Task: find the share of Si replaced by Hf at which Si3SnO8 (Immm) has a lattice parameter c of 6.2424 Å (tolerance 0.0300 Å). Method: r2SCAN, in the unnamed code. Given: calculations can be carried out at 0, 33.3, 66.7 and 100 % and at no intermediate or further setting.

At 100 %, the first run gives 6.8030 Å.

Since the first run already sat at an end of the range and came out too high, every remaining candidate lies on one side of it. Next: 33.3 %. Result: 6.3450 Å.

Right direction, too short. Next run at 0 %: 6.2458 Å.

This is within the tolerance, and the search ends.